Setting the band gap of AlIn2N3 (P-3m1) through the pressure

The question is at which pressure the band gap of AlIn2N3 (P-3m1) reaches 1.12 eV, within 0.02 eV. I answer it with revPBE+D3(BJ) calculations in CP2K. Keep in mind that the setup allows 0, 2, 4 and 8 GPa and nothing else.

The first run, at 2 GPa, gives 1.21 eV. That is too high, and one run does not tell me which way to go, so I make a second run at 4 GPa. It gives 1.28 eV. A straight line through the last two runs reaches the target at about -0.6 GPa. The nearest setting available is 0 GPa, and it gives 1.13 eV. This lies within the tolerance, so I stop the search.